Among 9 crystals that contain barium, one with a shear modulus of 59.7 GPa, within 2.0 GPa, is to be found. Candidates are calculated one by one with PBE in VASP.

Before the search, we gather the volume per atom of each candidate from earlier calculations into a table.

| candidate | volume per atom (Å³) |
|---|---|
| BaPb3Se4 (Pm-3m) | 31.9 |
| Ba2TaAlO6 (P4/mmm) | 13.3 |
| BaMg2P2 (P-3m1) | 25.4 |
| CsBa2AsBr2 (P-6m2) | 42.6 |
| BaCeO2F2 (R3m) | 16.9 |
| Ba2BiSbO6 (Fm-3m) | 16.3 |
| Ba2O3 (I4_1md) | 19.8 |
| BaTe (rock salt) | 44.1 |
| BaMgTi2O6 (Pmm2) | 14.3 |

Among crystals that contain barium, a larger volume per atom mostly goes with a lower shear modulus, according to earlier results. This helps us choose the next candidate. For the first candidate, BaMg2P2, we obtain a shear modulus of 37.8 GPa. Too low. We therefore choose Ba2BiSbO6, whose volume per atom is smaller (16.3 Å³), and find 58.8 GPa. Since this crystal meets the target, the search is finished after two runs.